Target: an ionisation energy of 5.307 eV, within 0.050 eV, among 11 sheets that contain zirconium. Candidates are calculated one at a time with PBEsol in GPAW 26.7.0. Earlier calculations give the following values of band gap for the candidates.

| candidate | band gap (eV) |
|---|---|
| ZrHfSnS6 | 1.0 |
| ZrS3 | 1.0 |
| Zr2Sn2SeS7 | 0.2 |
| Zr3TeSeS4 | 0.5 |
| ZrIN | 0.7 |
| Zr2Hf2TeSe3S4 | 0.0 |
| ZrHfSn2N4Cl4 | 1.4 |
| ZrPtSn2S8 | 1.0 |
| Zr4TeSeS6 | 0.3 |
| ZrHf3S12 | 0.9 |
| Zr4TeSe3S4 | 0.3 |

Earlier results for sheets that contain zirconium show that those with a larger band gap mostly have a higher ionisation energy. This guides the choice of candidates.

ZrS3 is calculated first: 5.920 eV.

A candidate with a smaller band gap should bring the value down. The next one is Zr3TeSeS4, whose band gap is 0.5 eV, and it gives 5.727 eV.

Above target. Zr2Sn2SeS7, whose band gap is smaller at 0.2 eV, gives 6.475 eV.

The value for Zr2Sn2SeS7 departs from the target, against expectation from band gap. Other factors matter. The search continues. A candidate with a smaller band gap should bring the value down. The next one is Zr2Hf2TeSe3S4, whose band gap is 0.0 eV, and it gives 5.332 eV.

This crystal is the one sought. Search complete.